### A target formation energy among crystals of space group C2

Which of 13 crystals of space group C2 has a formation energy of -0.591 eV/atom, within 0.070 eV/atom, is settled here by calculating the candidates one after another with PBEsol in VASP.

For all candidates, the known mean atomic mass is given in the following table.

```
candidate,mean atomic mass (u)
InAu10Bi,191.1
Li4C2SO5,13.7
Ga2In3P5,63.9
Si3Ge2SnN8,32.9
AgAuSn3,132.2
AlGa3Ru2,73.0
ZrHfTi2Si6Ge2,56.6
Ti2CuW3,118.5
In2Au2Se3O3,90.8
Na4IrRuO6,40.1
AlGaCu2Te2Se2,79.6
V2MnCoO7,29.8
AlIn3Sb2P2,84.6
```

For crystals of space group C2, earlier results indicate that a higher mean atomic mass usually comes with a higher formation energy. The search uses this as a guide. First, Na4IrRuO6 is calculated, giving a formation energy of -1.329 eV/atom. Next comes In2Au2Se3O3, chosen for its higher mean atomic mass of 90.8 u because the last result was too low, and it yields -0.515 eV/atom. According to a linear estimate from the last two results, the target lies at a mean atomic mass of about 86.1 u. Among those left, AlIn3Sb2P2 is nearest (84.6 u) and gives -0.124 eV/atom. With AlIn3Sb2P2, the result departs from the target rather than approaching it, so mean atomic mass does not account for everything. The search proceeds. Next comes ZrHfTi2Si6Ge2, chosen for its lower mean atomic mass of 56.6 u because the last result was too high, and it yields -0.590 eV/atom. The tolerance is satisfied, which identifies this crystal as the one the search was looking for.